Pressure and the mean nearest-neighbour distance of VMoSe2S2 (P-6m2)

Goal: find the pressure at which the mean nearest-neighbour distance of VMoSe2S2 (P-6m2) reaches 2.4043 Å, within 0.0009 Å. Calculations with LDA in CP2K are used to answer this. Only 0, 1.5, 3 and 4.5 GPa are available as settings for the runs.

First run at 4.5 GPa: 2.3990 Å. With the value too low and the fact that pressure usually brings the atoms closer together, 3 GPa is the next setting to run. It yields 2.4044 Å. Close enough to 2.4043 Å. Done after two runs. Between the runs, interpolation places the exact target of 2.4043 Å at about 3.03 GPa.